### Searching among crystals of three elements for a given mean nearest-neighbour distance

Among 14 crystals of three elements, the search is for a crystal with a mean nearest-neighbour distance of 2.062 Å, within 0.040 Å, and the candidates are taken one by one and calculated with r2SCAN-L using VASP 6.6.1.

The search can draw on the mean atomic mass, known for every candidate and set out in the table below.

| candidate | mean atomic mass (u) |
|---|---|
| TiCu4Ag (F-43m) | 68.3 |
| Li3PO4 (I-42m) | 14.5 |
| Ta2VMo3 (P4/mmm) | 116.8 |
| TiSi3O8 (Cmmm) | 21.7 |
| NiIrSi2 (Pmc2_1) | 76.8 |
| W3PN2 (R32) | 101.8 |
| HfVCo2 (P4/mmm) | 86.8 |
| SrSnS3 (cubic perovskite) | 60.5 |
| B3Sb2P (Cmc2_1) | 51.2 |
| Ta2W3C5 (P-6m2) | 97.3 |
| Sc2CdO4 (R3m) | 38.0 |
| HfTi2N (Cmmm) | 72.1 |
| HfMo2N (Cmmm) | 96.1 |
| TaCrN (P4/nmm) | 82.3 |

The choice of candidates is guided by earlier results for crystals of three elements, in which the mean nearest-neighbour distance is mostly larger where the mean atomic mass is higher.

The first crystal calculated is TaCrN, which gives 2.115 Å.

Because the value exceeds the target, NiIrSi2 is tried next, since its mean atomic mass of 76.8 u is lower. It returns 2.333 Å.

With NiIrSi2, the result moves away from the target rather than towards it, indicating that the mean atomic mass is not the whole story. The search continues with the remaining candidates. Because the value exceeds the target, B3Sb2P is tried next, since its mean atomic mass of 51.2 u is lower. It returns 2.061 Å.

With this result, the crystal in question is identified as the one that was sought, after three runs in total.